# Searching among crystals that contain cadmium for a chosen minimum direct gap

Which of 11 crystals that contain cadmium has a minimum direct gap of 2.881 eV, within 0.020 eV? We answer this by calculating candidates one by one with LDA in ABINIT 10.8.3. Before these calculations, all structures were relaxed with PBEsol. For each candidate, the mean atomic mass is known in advance, as listed here.

| candidate | structure | mean atomic mass (u) |
|---|---|---|
| Cd2SeS | R3m | 84.0 |
| BaCdPF | P4/nmm | 74.9 |
| CdTe | wurtzite | 120.0 |
| Cd2SeS | P3m1 | 84.0 |
| ZnCd2Se3 | P3m1 | 87.9 |
| ZnCdTeSe | P3m1 | 96.1 |
| MgCdTeSe | P3m1 | 85.8 |
| Cd4Te3Se | P-4m2 | 113.9 |
| ZnCdF4 | Cmmm | 42.3 |
| Cd4Se3S | P-4m2 | 89.8 |
| Mg2CdN2 | P-3m1 | 37.8 |

Earlier results help here. Among crystals that contain cadmium, those whose mean atomic mass is higher mostly have a minimum direct gap that is smaller, and this guides the choice.

1. We begin with MgCdTeSe, which gives 0.640 eV.
2. The value lies below the target, so the next candidate should have a lower mean atomic mass. We choose ZnCdF4 (42.3 u) and obtain 2.873 eV.

The result for ZnCdF4, 2.873 eV, is within the tolerance, so the search ends here after two runs.